Task: find the strain along [11-20] under uniaxial stress that brings the minimum direct gap of Li2ZrN2 (P-3m1) to 2.369 eV (tolerance 0.004 eV). Method: LDA, program: GPAW 26.7.0. The crystal structures had been relaxed with PBEsol beforehand. Runs can be carried out at -1, 0, +1 and +2 % and at no other setting.

A first calculation at -1 % returns 2.263 eV. The first run lies at a limit of the range, and its result is too low. Only one direction is left. The run at 0 % gives 2.346 eV. The last step went the right way but not far enough, so the next run is at +1 %, further on. It gives 2.359 eV. From the last two runs, a straight line puts the target near +1.8 %. Taking the closest setting, +2 %, gives 2.370 eV. The deviation from the target 2.369 eV is within the tolerance. The search ends here.